### Finding a set maximum zone-centre phonon frequency without LO shift among crystals that contain mercury

Target: a maximum zone-centre phonon frequency without LO shift of 698 cm⁻¹, within 20 cm⁻¹. Candidates: 13 crystals that contain mercury. Each is calculated in turn with PET-MAD-S 1.6 in UPET.

Earlier calculations give the mean nearest-neighbour distance of each candidate:

<table>
<tr><th>candidate</th><th>mean nearest-neighbour distance (Å)</th></tr>
<tr><td>Ag2HgGe (F-43m)</td><td>2.929</td></tr>
<tr><td>Hg2SnTeSe2 (Imm2)</td><td>2.877</td></tr>
<tr><td>Hg4TeS3 (P3m1)</td><td>2.595</td></tr>
<tr><td>CaHgBi (half-Heusler)</td><td>3.104</td></tr>
<tr><td>HfHgSbN (P3m1)</td><td>2.275</td></tr>
<tr><td>LuCuHgAs2 (P3m1)</td><td>2.608</td></tr>
<tr><td>MgCdHg2Se4 (Pmm2)</td><td>2.624</td></tr>
<tr><td>Hg2PH (R3m)</td><td>2.134</td></tr>
<tr><td>Cd3HgO4 (Pm-3m)</td><td>2.371</td></tr>
<tr><td>CdHgSn3Se5 (Cm)</td><td>2.821</td></tr>
<tr><td>HgPbTe2 (P4/mmm)</td><td>3.162</td></tr>
<tr><td>MgHgS2 (P3m1)</td><td>2.493</td></tr>
<tr><td>Hg8Te4Se3S (C2/m)</td><td>2.903</td></tr>
</table>

For crystals that contain mercury, earlier results indicate that the maximum zone-centre phonon frequency without LO shift is mostly lower where the mean nearest-neighbour distance is larger. The search uses this to decide which candidate to try.

Hg4TeS3 is calculated first. It gives 271 cm⁻¹. Below the target. A smaller mean nearest-neighbour distance is needed, so Hg2PH comes next, with 2.134 Å. Its result is 1183 cm⁻¹. By a straight line through the two latest results, the target lies near a mean nearest-neighbour distance of 2.379 Å. Cd3HgO4 is closest among the rest, at 2.371 Å, and gives 386 cm⁻¹. Linear estimate: a mean nearest-neighbour distance of about 2.278 Å. Nearest remaining candidate: HfHgSbN, with 2.275 Å. Result: 694 cm⁻¹. This is the one that was looked for, with the target of 698 cm⁻¹ met.